# Strain along [001] under uniaxial stress needed for a chosen transverse strain in BaSrTi2O6 (P4/mmm)

Which strain along [001] under uniaxial stress brings the transverse strain of BaSrTi2O6 (P4/mmm) to 0.375 % within 0.040 %? Runs with PBE in VASP answer this. The search is limited to -1.5, -0.75, +0.75 and +1.5 %. Runs at other settings are not possible.

We start at -0.75 %. The result is 0.191 %.

The value so far is too low. Since a crystal that is stretched in one direction usually shrinks across it, the next setting is -1.5 %. It gives 0.388 %. That is close enough to 0.375 %. The search stops after two runs.